**A crystal with a target density among crystals that contain tungsten**

I looked for a crystal among 12 crystals that contain tungsten with a density of 17.86 g/cm³ within 0.30 g/cm³, calculating one candidate at a time with MACE-MPA-0 in MACE 0.3.16.

The mean atomic mass of each candidate is already known and is listed below.

```
candidate  structure  mean atomic mass (u)
Ti3W4           I4mm                125.57
WSnO5           Amm2                 54.65
NbW2Si6         C2/m                 69.90
Ta4NbW3C4         Pm                118.02
Hf3Ta2WN6        P-6                 97.10
NbAlW3N5        P3m1                 74.14
FeCo2WP2      Pmn2_1                 69.92
HfWCN           P3m1                 97.09
TaW             Amm2                182.39
ReW2O9         P-3m1                 58.16
Zr2W3Si4        C2/m                 94.03
ZrWO5             C2                 50.72
```

For crystals that contain tungsten, earlier results show a higher density mostly in those with a higher mean atomic mass. The search follows this.

The first candidate is NbW2Si6, with a density of 8.42 g/cm³. Since the value is too low, the next choice is TaW, whose mean atomic mass is higher at 182.39 u. The result is 17.74 g/cm³. That meets the target of 17.86 g/cm³, and the search stops after two runs.